### A screen of crystals of two elements by volume per atom

The aim is to find, among 15 crystals of two elements, a crystal with a volume per atom of 25.05 Å³ within 0.80 Å³. Candidates are calculated one after another with RPBE+D3 in VASP.

The candidates and their known values of the mean atomic mass are given below.

| candidate | structure | mean atomic mass (u) |
|---|---|---|
| TaS2 | P6_3/mmc | 81.69 |
| InTe | rock salt | 121.21 |
| TiO2 | P4_2/mnm | 26.62 |
| Cu3Au | Cu3Au type | 96.90 |
| ZnS | wurtzite | 48.72 |
| PbTe | rock salt | 167.40 |
| TaN | NiAs type | 97.48 |
| Cu2O | Pn-3m | 47.70 |
| InPd | CsCl type | 110.62 |
| BeTe | zinc blende | 68.31 |
| TaF3 | ReO3 type | 59.49 |
| MnPt | P4/mmm | 125.01 |
| Al2O3 | R-3 | 20.39 |
| In2Au | antifluorite | 142.20 |
| GaF | zinc blende | 44.36 |

Earlier results indicate that, for crystals of two elements, the volume per atom is mostly larger where the mean atomic mass is higher. The choice of candidates follows this pattern. We start with ZnS, which gives 19.64 Å³. The result lies below the target. The next candidate therefore has a higher mean atomic mass: TaS2, at 81.69 u, which gives 19.43 Å³. The result for TaS2 moved away from the target, against the rule of thumb, so the mean atomic mass does not account for everything. The search goes on. Since the value is too low, we turn to InPd, with a higher mean atomic mass of 110.62 u. The result is 18.06 Å³. For InPd, the result moved away from the target. This shows that the mean atomic mass is not the whole story. The search goes on from here. To bring the value up, the search moves to a higher mean atomic mass. With 142.20 u, In2Au is chosen, and it gives 25.04 Å³. This crystal is the one that was looked for, and the search ends here.